Problem: find the shear strain between [11-20] and [1-100] at which the band gap of SiC (P6_3mc) reaches 2.10 eV within 0.04 eV. The band gap is calculated with PBEsol in Quantum ESPRESSO 7.5. The geometries were taken from a prior relaxation with PBE. Only the settings 0, +2.25, +4.5 and +6.75 % can be computed.

Starting at +2.25 %, the result is 1.94 eV.

Too low. With one point the direction is undetermined, so the next run is at +4.5 %: 1.68 eV.

The linear estimate based on the last two runs is +0.9 %. At 0 %, the nearest setting available, the result is 2.11 eV.

With this result the target of 2.10 eV is reached within the tolerance, and the search stops.

The runs are summarized in the following table, in chronological order.

| strain (%) | band gap (eV) |
|---|---|
| 2.25 | 1.94 |
| 4.5 | 1.68 |
| 0 | 2.11 |